## Finding the share of Ag replaced by Cu that gives AgBr (zinc blende) a chosen density

Our task is to find the share of Ag replaced by Cu at which AgBr (zinc blende) has a density of 5.267 g/cm³, within 0.008 g/cm³. Calculations with PET-MAD-S 1.6, run in UPET, will answer it. The choice is restricted to 0, 25, 50, 75 and 100 %, since these are the only settings at which a run can be made.

Starting at 100 %, we find 5.288 g/cm³.
Starting at an end of the range gave a value that was too high. That leaves a single direction to search in, and the next choice is 75 %. It yields 5.287 g/cm³.
We moved in the right direction, but too little. The next run, further on at 25 %, gives 5.197 g/cm³.
The target is caught between 25 % and 75 %. A run at 50 %, in between, gives 5.267 g/cm³.
This meets the tolerance, and no further runs are needed.

For reference, every run from the steps above is collected in the following table, in the order in which it was made.

| share replaced (%) | density (g/cm³) |
|---|---|
| 100 | 5.288 |
| 75 | 5.287 |
| 25 | 5.197 |
| 50 | 5.267 |